The aim here is to find the pressure at which BP (wurtzite) has a lattice thermal conductivity at 300 K of 478.2 W/(m K), give or take 5.0 W/(m K). Each run uses PBEsol in GPAW. The available settings are limited to 0, 1.5, 3 and 6 GPa.

We start at 0 GPa, which gives 437.7 W/(m K). Run one used an extreme setting, and its value was too low. That leaves settings on one side only, and 3 GPa comes next, giving 488.5 W/(m K). The target lies between the results at 0 GPa and 3 GPa, so the next run is at 1.5 GPa, between the two. It gives 463.1 W/(m K). This one has no exact answer. 1.5 GPa and 3 GPa sit next to each other and their results enclose 478.2 W/(m K), but both are outside the tolerance. 3 GPa gives the closest value, 488.5 W/(m K). Drawing a straight line between the two results, the target would be reached at around 2.4 GPa.

Below is a summary of all runs, in the same order in which they were carried out.

| pressure (GPa) | lattice thermal conductivity at 300 K (W/(m K)) |
|---|---|
| 0 | 437.7 |
| 3 | 488.5 |
| 1.5 | 463.1 |